Adjusting pressure to reach a target lattice parameter c for SnSiO4 (P2_1/c)

To identify the pressure giving a lattice parameter c of 5.2159 Å (tolerance 0.0040 Å) for SnSiO4 (P2_1/c), we performed PBEsol calculations in VASP at several settings. Runs are available at 0, 2.5, 5 and 7.5 GPa and at no other settings.

A calculation at 0 GPa gives a value of 5.2873 Å. Because pressure usually shortens the lattice parameters, a result that is too high points towards 5 GPa. The calculation at that setting gives 5.2377 Å.

A linear estimate based on the last two points places the target near 7.2 GPa. We therefore ran at 7.5 GPa, the closest setting available, and obtained 5.2144 Å. As this falls within the tolerance, the search stops, having taken three runs in total.